**Finding the biaxial strain in the (001) plane that gives Al2In4As3P3 (Pmm2) the wanted density**

Task: find the biaxial strain in the (001) plane at which the density of Al2In4As3P3 (Pmm2) reaches 4.537 g/cm³, within 0.007 g/cm³. Each trial is a PET-OMat-S calculation in UPET 0.3.1. Runs can only be set up at the following settings: -3, -2, -1 and 0 %.

A first calculation at −3 % yields 4.587 g/cm³.
So far the result is too high, and it is known that stretching a crystal usually lowers its density. The search therefore continues with −2 % and obtains 4.539 g/cm³.
The target of 4.537 g/cm³ is now met within the tolerance, and the search is complete.